## Which of the crystals that contain zirconium has the wanted minimum direct gap

Which of 14 crystals that contain zirconium has a minimum direct gap of 2.927 eV, to within 0.100 eV? The minimum direct gap is calculated with G0W0@PBE in VASP, one candidate at a time. The structures used here were relaxed in advance at the PBE+D3(BJ) level. The mean atomic mass of each candidate is already known and is listed below.

| candidate | structure | mean atomic mass (u) |
|---|---|---|
| ZrPbN2 | P3m1 | 81.61 |
| ZrNCl | Pmmn | 46.89 |
| ZrSnO4 | P-3m1 | 45.66 |
| ZrHf3Se4S4 | P3m1 | 89.23 |
| ZrS3 | P2_1/m | 46.85 |
| ZrHf2S6 | R-3 | 71.17 |
| ZrHfSi2O8 | Amm2 | 37.82 |
| ZrMo2O8 | P-3m1 | 37.37 |
| ZrBrN | Pmmn | 61.71 |
| SrZrI2O2 | P4mm | 77.44 |
| ZrS2 | CdI2 type | 51.78 |
| ZrSnSeS3 | P3m1 | 64.18 |
| ZrPtSe2S2 | P2/m | 84.73 |
| ZrIN | Pmmn | 77.38 |

Among crystals that contain zirconium, a higher mean atomic mass has mostly gone with a smaller minimum direct gap in earlier results. The search uses this as a guide, within crystals that contain zirconium.

1. ZrS2 is calculated first and gives 2.348 eV.
2. Too low. The next candidate should have a lower mean atomic mass, so ZrSnO4 (45.66 u) is tried. It gives 3.699 eV.
3. A straight line through the two latest results meets the target at a mean atomic mass of about 49.16 u. ZrNCl (46.89 u) is the nearest still untried, and it gives 2.960 eV.

This crystal is the one sought. The search is complete after three runs.